Screening crystals that contain silicon for a target formation energy

The task was to identify which of 11 crystals that contain silicon has a formation energy of -0.5561 eV/atom within 0.1000 eV/atom. The formation energy was computed successively for individual candidates with SevenNet-0 in SevenNet.

Earlier calculations provide the mean nearest-neighbour distance for all candidates, as summarised below.

| candidate | mean nearest-neighbour distance (Å) |
|---|---|
| LiAlSi2O6 (C2/c) | 1.70 |
| LaTaSiGeO8 (I-4m2) | 1.80 |
| HfNbIn2Si2 (P-3m1) | 2.80 |
| SiGe3O8 (Imm2) | 1.85 |
| VMo3Si4Ge4 (Imm2) | 2.63 |
| Pt2Si3 (P6_3/mmc) | 2.48 |
| GaSi (I-4m2) | 2.57 |
| Ni3IrSi4 (Pm) | 2.33 |
| CoMoSi (half-Heusler) | 2.39 |
| Si3Ge2SnN8 (C2) | 1.78 |
| Ag2HgSiTe2SeO (Cm) | 2.24 |

Among crystals that contain silicon, a larger mean nearest-neighbour distance has mostly been found together with a higher formation energy in earlier results, and the selection of candidates was guided accordingly.

We began with LiAlSi2O6, for which the formation energy is -2.8148 eV/atom. As the result falls short of the target, we turned to a crystal with a larger mean nearest-neighbour distance, namely GaSi (2.57 Å), which yields 0.2508 eV/atom. Linear estimation from the two most recent results points to a mean nearest-neighbour distance of about 2.34 Å. Among the remaining crystals, Ni3IrSi4, with 2.33 Å, is closest and gave -0.5759 eV/atom. This crystal thus satisfies the target of -0.5561 eV/atom within the tolerance and is the one sought.